The goal is a density of 6.595 g/cm³, within 0.008 g/cm³, for TiNbVN3 (Imm2), and the setting we vary is the strain along [100] under uniaxial stress. All runs use PBE in VASP. Only the settings -1.5, 0, +1.5 and +3 % are available for runs, so the search is limited to these.

The search begins at 0 %, where the value is 6.614 g/cm³.
Our current value is too high. Physics points the way here: stretching a crystal usually lowers its density. Following that, we moved to +1.5 % and obtained 6.572 g/cm³.
No available setting gives a result within the tolerance. The target, 6.595 g/cm³, falls between what 0 % and +1.5 % produce, and these two are neighbours in the range. Of them, 0 % comes closest at 6.614 g/cm³. Interpolating linearly between the two results puts the target at roughly +0.7 %.